We search 11 crystals that contain calcium for a volume per atom of 11.7 Å³, within 0.5 Å³, with one MACE-MPA-0 calculation in MACE 0.3.16 per candidate. The mean atomic mass of each candidate is already known:

| candidate | mean atomic mass (u) |
|---|---|
| CaH2 (Pnma) | 14.0 |
| CaCu2P2 (I4/mmm) | 45.8 |
| Ba4CaZr5O15 (Cmmm) | 51.4 |
| CaIr2 (cubic Laves) | 141.5 |
| Ca3Ag3SbAsP (P-6) | 74.6 |
| Ca3Au8 (Im-3m) | 154.2 |
| SrCaSn2O6 (I-42m) | 46.1 |
| CaCu3Sn4O12 (Im-3) | 44.9 |
| Ca3MgO4 (Pmmm) | 26.1 |
| BaCa3Sb2O (I4mm) | 73.9 |
| Ba2Ca2MgPd3O8 (P4/mmm) | 51.6 |

Since earlier results for crystals that contain calcium show that a higher mean atomic mass mostly goes with a larger volume per atom, the choice follows this trend. For the first candidate, BaCa3Sb2O, the volume per atom is 28.7 Å³. Being too high, the result calls for a lower mean atomic mass. CaH2, with 14.0 u, gives 12.0 Å³. It is thus the crystal sought, identified after two runs.